I want the share of Si replaced by Sn at which TiSi3O8 (P3m1) has a band gap of 3.4 eV, to within 0.1 eV. The runs are PBEsol calculations in the unnamed code. I can only run the calculations at 0, 33.3, 66.7 and 100 %.

I start at 0 %, which gives 4.3 eV.
Result of the first run too high, and that run used the extreme setting at its end of the range. So I can only move one way. 33.3 % gives 3.4 eV.
The result matches the target of 3.4 eV closely enough, so I end the search.